Here we have 12 films with (100) faces, and we want the one whose ionisation energy is 7.3 eV, within 0.1 eV. We'll compute ionisation energy candidate by candidate with HSE06 in the unnamed code. The geometries come from an earlier relaxation with PBEsol.

For each candidate, the band gap is already known from earlier calculations, as shown in the table.

```json
[
  {"candidate": "Cs3Rb3IBr2Cl3(100)", "crystal structure": "Cmm2", "film": "8.7 Å", "band gap (eV)": 4.7},
  {"candidate": "KLaHf2O6(100)", "crystal structure": "I-42m", "film": "11.4 Å", "band gap (eV)": 5.3},
  {"candidate": "Sr2Ca2Bi2O(100)", "crystal structure": "Imm2", "film": "4.8 Å", "band gap (eV)": 1.0},
  {"candidate": "SrO2(100)", "crystal structure": "–", "film": "10 Å, O at the surface", "band gap (eV)": 4.0},
  {"candidate": "Cs2NbCuSe4(100)", "crystal structure": "Fddd", "film": "5.7 Å", "band gap (eV)": 1.2},
  {"candidate": "SrCaTi2O6(100)", "crystal structure": "I-42m", "film": "10.8 Å", "band gap (eV)": 4.2},
  {"candidate": "Sn2Pb3Te4Se(100)", "crystal structure": "I4mm", "film": "8.9 Å", "band gap (eV)": 0.8},
  {"candidate": "PbClF(100)", "crystal structure": "P4/nmm", "film": "6.1 Å", "band gap (eV)": 4.4},
  {"candidate": "Li2ScInO4(100)", "crystal structure": "I-4m2", "film": "4.2 Å", "band gap (eV)": 3.8},
  {"candidate": "Sr2SeO3(100)", "crystal structure": "–", "film": "10 Å, Se at the surface", "band gap (eV)": 2.7},
  {"candidate": "SrTiO3(100)", "crystal structure": "I4/mcm", "film": "11.0 Å", "band gap (eV)": 4.1},
  {"candidate": "MgTaNbO6(100)", "crystal structure": "P-42_1m", "film": "9.5 Å", "band gap (eV)": 4.4}
]
```

Here's a helpful pattern: among films with (100) faces, the band gap and the ionisation energy tend to rise together. A larger band gap mostly means a higher ionisation energy. Our first calculation is for Sr2SeO3(100), and it gives 5.7 eV. Too low. Next is SrCaTi2O6(100), whose band gap is larger at 4.2 eV, and it gives 7.3 eV. That's within the tolerance of the target, so we have found our crystal.